Finding a crystal with a chosen effective hole mass among crystals that contain selenium

Search over 15 crystals that contain selenium for an effective hole mass of 0.676 mₑ, within 0.020 mₑ. One WC calculation per candidate, run in SIESTA 5.4.2.

The candidates and their band gaps, as found in earlier calculations, are as follows.

\begin{tabular}{lrr}
\hline
candidate & structure & band gap (eV) \\
\hline
Sn2SeO3 & R-3m & 1.5 \\
Cd5Se4S & I-4m2 & 0.7 \\
Zn2Cd2Te3Se & Pmm2 & 0.7 \\
Cd8Se3S5 & P3m1 & 0.7 \\
Zr3HfSe8 & P1 & 0.5 \\
Zn2TeSe & R3m & 0.5 \\
Cd4TeSe3 & Cm & 0.4 \\
MgCd3Se4 & Amm2 & 1.0 \\
Li8SeS3 & Pm-3m & 3.0 \\
Mg2ZnCdSeS3 & Cm & 2.1 \\
ZnPb3Se4 & P3m1 & 0.7 \\
Mg5HgSe2S4 & P3m1 & 1.4 \\
Mg3Cd3Se5S & P3m1 & 1.3 \\
Ga3CuP2Se2 & P-4m2 & 0.4 \\
MgZn2CdTe3Se & Pm & 1.0 \\
\hline
\end{tabular}

Earlier results for crystals that contain selenium show that those with a larger band gap mostly have a larger effective hole mass. This guides the choice of the next candidate.

Run 1, Cd5Se4S: 0.173 mₑ. Too low, so a crystal with a larger band gap is next: Mg5HgSe2S4 (band gap 1.4 eV). It gives 0.446 mₑ. A linear estimate puts the target at a band gap of about 2.0 eV. Mg2ZnCdSeS3 comes nearest with 2.1 eV and yields 0.483 mₑ. The result is too low. Moving to a larger band gap, Li8SeS3 at 3.0 eV gives 0.674 mₑ. The result is close enough to 0.676 mₑ, and the search ends with this crystal.